Using PBE in the unnamed plane-wave code, we look for the strain along [0001] under uniaxial stress that brings the minimum optical phonon frequency of AlCu (WC type) to 183.8 cm⁻¹, with a tolerance of 0.6 cm⁻¹. The available settings are limited to -2.25, -1.5, -0.75 and 0 %.

We start at 0 % and get 171.5 cm⁻¹. The value from the first run, made at one end of the range of settings, is too low. The remaining candidates all lie on one side of it. Taking −0.75 % next, we get 175.4 cm⁻¹. From a straight line through the previous two runs, the estimate is about −2.37 %. The next run is at −2.25 %, as near to it as we can get, giving 183.5 cm⁻¹. The result is close enough to the target, so we are done after three runs.